At which biaxial strain in the (001) plane does the volume per atom of In8CuAg3 (C222) come to 20.9 Å³, within 0.1 Å³? We answer this with PET-MAD-S 1.6 calculations in UPET. The workflow supports runs at -4.5, -3, -1.5 and 0 % and at no other settings.

At -1.5 %, the first run gives 21.5 Å³. So far the result is too high. We know that stretching a crystal usually gives it more volume, and that points the search toward -4.5 %. The run with -4.5 % gave 20.9 Å³. We have our answer: -4.5 %, with a result of 20.9 Å³. That took two runs.